The aim is to identify, among 11 crystals of space group P4/mmm, one with a density of 9.25 g/cm³ within 0.20 g/cm³, and to this end the candidates are calculated one at a time with r2SCAN in GPAW 26.7.0.

Each candidate's mean atomic mass is available beforehand and is given in the following table.

| candidate | mean atomic mass (u) |
|---|---|
| NaLiCl2 | 25.21 |
| TiRu2Mo | 86.49 |
| Sr2TiSnO6 | 43.78 |
| NaPb3 | 161.15 |
| GeSnTeS | 87.75 |
| BaPd2Bi2 | 153.63 |
| SnPb3Se4 | 132.02 |
| RbSr3AsSe2 | 83.03 |
| ScTlF4 | 54.22 |
| GePbTeSe | 121.60 |
| CaZr2PbO6 | 52.57 |

The choice of candidates is guided by earlier results for crystals of space group P4/mmm, in which the density is mostly higher where the mean atomic mass is higher.

Starting with SnPb3Se4, the calculation gives a density of 7.59 g/cm³. This falls short of the target, and the search therefore turns to a crystal with a higher mean atomic mass, namely NaPb3 (161.15 u). Its result is 9.20 g/cm³. This crystal thus meets the target of 9.25 g/cm³, which concludes the search.